**Searching crystals that contain vanadium for a target minimum direct gap**

The minimum direct gap of 8 crystals that contain vanadium is calculated one by one with PBE0 in VASP until one comes within 0.1 eV of 5.1 eV. Before these calculations, the structures were relaxed with r2SCAN. The mean atomic mass of each candidate is already known and is listed below.

| candidate | structure | mean atomic mass (u) |
|---|---|---|
| MgVAsO6 | Cm | 27.4 |
| LuVS4 | I4_1/amd | 59.0 |
| V2Zn3O8 | Cmce | 32.8 |
| Na3VSe4 | I-43m | 54.5 |
| Cs2CaV4O12 | P4/mmm | 36.9 |
| Cs2BaV4O12 | P4/mmm | 42.0 |
| VZnAsO6 | Cm | 31.9 |
| BiVO4 | I4_1/amd | 54.0 |

Since earlier results for crystals that contain vanadium show that those with a higher mean atomic mass mostly have a smaller minimum direct gap, the mean atomic mass of each candidate offered a guide to where its minimum direct gap would lie. The search starts with BiVO4, which gives a minimum direct gap of 4.5 eV. The result lies below the target. The next candidate therefore has a lower mean atomic mass: Cs2BaV4O12, at 42.0 u, which gives 5.0 eV. The search ends here, as this crystal is the one that was looked for.